Finding a crystal with a set elastic constant C12 among crystals that contain indium

Goal: find among 11 crystals that contain indium a crystal whose elastic constant C12 is 91.99 GPa, within 4.00 GPa. Each candidate was calculated separately with PET-MAD-S 1.6 in UPET 0.3.1.

The volume per atom of each candidate was already known from earlier calculations and is listed below.

| candidate | volume per atom (Å³) |
|---|---|
| Al2InPN2 (P3m1) | 15.12 |
| AlInAs2 (P3m1) | 25.59 |
| InAgSe2 (P4/nmm) | 22.98 |
| TiInRu2 (P4/mmm) | 15.53 |
| AlInSbN (R3m) | 21.57 |
| Al2In5N7 (R-3m) | 11.36 |
| InCuPd2 (P-6m2) | 17.85 |
| InSb (rock salt) | 28.05 |
| GaIn6P7 (R3m) | 24.94 |
| AlIn2Sb3 (P-3m1) | 26.53 |
| InB3P4 (P-43m) | 14.89 |

The choice followed earlier results for crystals that contain indium, in which a larger volume per atom was mostly accompanied by a lower elastic constant C12.

The first candidate was AlInSbN, and its elastic constant C12 came out as 46.22 GPa. Since the result was too low, we chose Al2InPN2, with a smaller volume per atom (15.12 Å³). Its result was 69.90 GPa. The value was below the target. We moved to a smaller volume per atom and took Al2In5N7 (11.36 Å³), which gave 149.54 GPa. The last two results, on a straight line, pointed to a volume per atom of about 14.08 Å³. Among those left, InB3P4 (14.89 Å³) was nearest. Its result was 90.71 GPa. So this was the crystal in question, found after four runs.